To find the strain along [001] under uniaxial stress that brings the mean nearest-neighbour distance of V3Ga (Pm-3n) to 2.441 Å (within 0.002 Å), a series of PBE calculations was run in GPAW. Only the following settings can be checked: 0, +0.75, +1.5 and +2.25 %.

Run 1 was made at 0 % and gave 2.470 Å. Too high at the extreme setting means every candidate left lies on one side of it. The next run uses +1.5 % and returns 2.447 Å. Continuing in the same direction to +2.25 % yields 2.438 Å. Since the results for +1.5 % and +2.25 % enclose the target of 2.441 Å and both lie outside the tolerance, no available setting works. Of the two, +2.25 % is closer, giving 2.438 Å. A straight line between them meets the target near +2.00 %.

The table below gives every run from this memo, in order of execution.

```
strain (%)  mean nearest-neighbour distance (Å)
0                                         2.470
1.5                                       2.447
2.25                                      2.438
```